## Looking for the strain along [100] under uniaxial stress that gives Ta3Nb3Sn2 (Pmm2) the wanted mean nearest-neighbour distance

Goal for Ta3Nb3Sn2 (Pmm2): find the strain along [100] under uniaxial stress at which its mean nearest-neighbour distance reaches 2.655 Å, within 0.002 Å. We calculate this with PBEsol in VASP 6.6.1. The available settings are limited to -2, -1, 0, +1 and +2 %, and the answer must be sought among these.

Run 1 at 0 % gives 2.667 Å.
With the value too high and knowing that stretching a crystal usually moves its atoms apart, we step over to −2 %. That run gives 2.646 Å.
The linear estimate says about −1.1 %. We ran the nearest available setting, −1 %, and got 2.656 Å.
Close enough to 2.655 Å, so we're done.